A target mean nearest-neighbour distance among crystals that contain antimony

The target is a mean nearest-neighbour distance of 2.7454 Å, with a tolerance of 0.0200 Å, and the candidates are 11 crystals that contain antimony. Their mean nearest-neighbour distance is calculated one by one with PBE+D3(BJ) in CP2K.

The following table gives the mean atomic mass of each candidate, which is known beforehand.

| candidate | structure | mean atomic mass (u) |
|---|---|---|
| AlGa3In2Sb3As3 | Cm | 88.0 |
| Al3Ga3Sb3As2P | P31m | 69.7 |
| GaInSb2 | P3m1 | 107.0 |
| Sb2Te3 | R-3m | 125.3 |
| Al2GaSb2As | P3m1 | 73.7 |
| BiSb | rock salt | 165.4 |
| AlIn2Sb3 | P3m1 | 103.7 |
| Al3In2SbAs4 | Cm | 73.2 |
| Ga2SbP | R3m | 73.0 |
| In2BiSb | R3m | 140.1 |
| InBSbP | R3m | 69.6 |

The choice was guided by a trend seen in earlier results for crystals that contain antimony, namely that a higher mean atomic mass mostly comes with a larger mean nearest-neighbour distance.

1. The search begins with InBSbP, for which the calculation gives 2.1952 Å.
2. Since the result lies below the target, the next candidate should have a higher mean atomic mass. This is In2BiSb, with 140.1 u, and its calculation gives 2.8674 Å.
3. By a linear estimate from the last two runs, the target lies at a mean atomic mass of about 127.3 u. The calculation for the nearest remaining candidate, Sb2Te3 with 125.3 u, gives 3.0524 Å.
4. For Sb2Te3, the value moved away from the target rather than towards it. The mean atomic mass therefore does not determine the outcome on its own, and the search goes on. Since the result lies above the target, the next candidate should have a lower mean atomic mass. This is AlGa3In2Sb3As3, with 88.0 u, and its calculation gives 2.5538 Å.
5. The last two results define a straight line that reaches the target at a mean atomic mass of about 102.3 u. Of the candidates not yet calculated, AlIn2Sb3 (103.7 u) is closest, and its result is 2.7501 Å.

With this result the search is complete: this crystal is the one that was looked for, and it took five runs to find it.